### Search for the thickness of a film with (11-20) faces that sets the band gap of Hg2TeSe (R3m)

At what thickness of a film with (11-20) faces does the band gap of Hg2TeSe (R3m) reach 0.57 eV, within 0.04 eV? Calculations with PBEsol in Quantum ESPRESSO are used to answer this. The available settings are limited to 4.5, 6.7, 9 and 11.2 Å.

The first run, at 6.7 Å, gives 0.64 eV. This lies above the target, and the direction is not yet known. The second run, at 11.2 Å, gives 0.28 eV. The target lies between the results at 6.7 Å and 11.2 Å, so the next run is at 9 Å, between the two. It gives 0.54 eV. With this result inside the tolerance, the search is complete after three runs.